**Matching a target effective hole mass within a set of crystals that contain rubidium**

Calculations with LDA in CP2K, performed for one candidate at a time, were used to find which of 12 crystals that contain rubidium has an effective hole mass of 0.45 mₑ, within 0.05 mₑ. As a starting point, the following table gives the band gap of each candidate from earlier calculations.

```
candidate            structure  band gap (eV)
Rb2GaInSe4               I-42m          1.859
Rb2CdCl2F2              P4/mmm          3.188
CsRbScTlCl6              F-43m          3.005
Rb2Sn2BrCl5               Cmmm          0.401
RbCaBr3       cubic perovskite          3.893
RbKIBr                     R3m          3.743
Rb2CaSnBrCl5              Amm2          2.499
RbBiS2                    R-3m          1.208
RbPbBr3       cubic perovskite          1.334
CsRbAgSbCl6              F-43m          0.865
RbKAl2Br8                 Cmmm          2.275
RbTe                      Pbam          0.758
```

Guided by earlier results for crystals that contain rubidium, candidates were chosen on the basis that a larger band gap mostly goes with a larger effective hole mass among them.

We began with RbCaBr3, whose effective hole mass comes out as 1.24 mₑ.

With the value above the target, we turned to Rb2CaSnBrCl5, whose band gap is smaller at 2.499 eV, giving 0.48 mₑ.

With this result within the tolerance, the crystal meets the target of 0.45 mₑ, and no further candidates were examined.